# Finding the biaxial strain in the (001) plane that sets the density of Sc3InN (Pm-3m)

Which biaxial strain in the (001) plane brings the density of Sc3InN (Pm-3m) to 5.090 g/cm³? We accept results within 0.020 g/cm³. Each run is done with Quantum ESPRESSO at the PBEsol level. Only the settings -4.5, -3, -1.5 and 0 % are available for runs.

Run 1 is at −4.5 % and gives 5.447 g/cm³.

The search stands at a value that is too high. It is known that stretching a crystal usually lowers its density. Following that, the next setting is −1.5 %. It gives 5.201 g/cm³.

From a linear estimate, the target lies at about −0.1 %. We pick 0 %, the nearest available setting, and get 5.083 g/cm³.

That is close enough to 5.090 g/cm³. We stop after three runs.